Target: a band gap of 1.2 eV, within 0.1 eV, among 9 crystals that contain tin. Method: RPBE+D3 in GPAW 26.7.0, one candidate per run. Before the search starts, the mean nearest-neighbour distance of the candidates is already available from earlier calculations. The values are collected here.

| candidate | structure | mean nearest-neighbour distance (Å) |
|---|---|---|
| KLaSn2O6 | P4/mmm | 2.211 |
| Li2LaSn | Heusler | 3.043 |
| SnPbSbP | R3m | 2.665 |
| SiSnC2 | P3m1 | 1.966 |
| SnPbAsP | R3m | 2.610 |
| SiSnC2 | R3m | 1.962 |
| SnSe2 | P6_3mc | 2.745 |
| Si2SnC3 | P3m1 | 1.839 |
| SnPbP2 | P3m1 | 2.584 |

Among crystals that contain tin, a larger mean nearest-neighbour distance has mostly gone together with a smaller band gap in earlier results. The search uses this as a guide. The first candidate is SnPbAsP, with a band gap of 0.6 eV. The value is too low, so the search turns to a smaller mean nearest-neighbour distance: KLaSn2O6, at 2.211 Å, gives 1.2 eV. This value satisfies the tolerance, and the search among the crystals stops with this one.